## The minimum direct gap of crystals that contain tin and the search for a target value

In this section I try to find which of 9 crystals that contain tin has a minimum direct gap of 0.50 eV to within 0.10 eV, calculating the minimum direct gap of one candidate after another with PBEsol in VASP. The mean nearest-neighbour distance of each candidate is already known from earlier calculations and is listed in the table below.

```
candidate         structure  mean nearest-neighbour distance (Å)
CdSnO3                  R32                                 2.11
Zn2SnO3                  C2                                 1.98
HfSi2SnO8               I-4                                 1.74
Mg4ZrSnO8              P2/m                                 2.04
TiSnO4                F-43m                                 1.82
ZrSnPb2O6               R3m                                 2.12
Zn2SiSnAs4              I-4                                 2.43
Sr2ZrTi2SnPb2O12       I4mm                                 2.09
HfTiSn2O6             Fm-3m                                 2.13
```

For crystals that contain tin, earlier results indicate that a larger mean nearest-neighbour distance usually goes together with a smaller minimum direct gap. This helped in deciding which candidate to try. The first candidate is Mg4ZrSnO8, whose minimum direct gap comes out as 3.50 eV. The value is above the target, so the search moves to a candidate with a larger mean nearest-neighbour distance. This is HfTiSn2O6, whose mean nearest-neighbour distance is 2.13 Å, and it gives 1.71 eV. Because the last result is too high, Zn2SiSnAs4 was taken next, as its mean nearest-neighbour distance of 2.43 Å is larger, and the calculation gives 0.48 eV. This value is sufficiently close to the target, so this crystal is the one the search was aiming for.